We search 13 crystals of space group R-3 for a crystal whose mean nearest-neighbour distance is 2.24 Å to within 0.02 Å. Each candidate is calculated separately with PBEsol, using Quantum ESPRESSO 7.5. The following table lists the candidates together with their known mean atomic mass.

```json
[
  {"candidate": "Al3GaSe6", "mean atomic mass (u)": 62.4},
  {"candidate": "ScAlBi2O6", "mean atomic mass (u)": 58.6},
  {"candidate": "Li2TaVO6", "mean atomic mass (u)": 34.2},
  {"candidate": "Sr2TaBiO6", "mean atomic mass (u)": 66.1},
  {"candidate": "Y2ScAlO6", "mean atomic mass (u)": 34.6},
  {"candidate": "NaLiN2O6", "mean atomic mass (u)": 15.4},
  {"candidate": "Al3GaO6", "mean atomic mass (u)": 24.7},
  {"candidate": "La4Al3GaO12", "mean atomic mass (u)": 44.9},
  {"candidate": "LiPtF6", "mean atomic mass (u)": 39.5},
  {"candidate": "TaSn2BiO6", "mean atomic mass (u)": 72.3},
  {"candidate": "Al3GaS6", "mean atomic mass (u)": 34.3},
  {"candidate": "Ba8ZrHfO12", "mean atomic mass (u)": 70.9},
  {"candidate": "LaY3O6", "mean atomic mass (u)": 50.2}
]
```

Earlier results for crystals of space group R-3 show that those with a higher mean atomic mass mostly have a larger mean nearest-neighbour distance, and we use this to guide the choice.

The search begins with NaLiN2O6, for which the mean nearest-neighbour distance is 1.46 Å. The result lies below the target, so we pick Ba8ZrHfO12, whose mean atomic mass of 70.9 u is higher. Its result is 2.35 Å. We next take Al3GaSe6, whose mean atomic mass of 62.4 u is closest to the linear estimate of 64.0 u from the last two results. It gives 2.55 Å. Contrary to the rule of thumb, Al3GaSe6 takes us away from the target. More than the mean atomic mass is at play, so the search continues. Since the result is above the target, the next candidate should have a lower mean atomic mass. We choose LiPtF6 (39.5 u), which gives 1.91 Å. From a straight line through the two most recent results, the target corresponds to a mean atomic mass of about 51.3 u. The closest remaining crystal is LaY3O6 (50.2 u), with a result of 2.23 Å. That is within the tolerance, so the search ends with this crystal.